The task: find the pressure at which Sc (hcp) has a mean nearest-neighbour distance of 3.18 Å, give or take 0.01 Å. Calculations with PBE, run in VASP 6.6.1, will answer it. You cannot pick any value you like here. Runs are possible at 0, 1.5, 3 and 4.5 GPa, and at no other settings.

Our first try is at 3 GPa, and it gives 3.16 Å.
So far the value is too low. Since pressure usually brings the atoms closer together, the next setting should lie on the side this points to, so we try 0 GPa. It gives 3.22 Å.
Next, we draw a straight line through the last two points. It meets the target near 2.0 GPa, so we run at 1.5 GPa, the closest setting, and get 3.19 Å.
We are now within the tolerance, which ends the search after three runs.